The question is which pressure gives B2SbAs (P-4m2) a mean nearest-neighbour distance of 2.1466 Å, with a tolerance of 0.0030 Å. r2SCAN calculations in VASP settle it. Only the settings 0, 4, 8 and 12 GPa are available for calculation, and no values in between can be run.

The first run, at 8 GPa, gives 2.1051 Å. It is known that pressure usually brings the atoms closer together. Because the current value is too low, the next run used 4 GPa and obtained 2.1254 Å. A linear estimate puts the target at roughly -0.2 GPa, so the next run is at 0 GPa, the closest setting. It gives 2.1486 Å. That result is within the tolerance, and the search stops after three runs.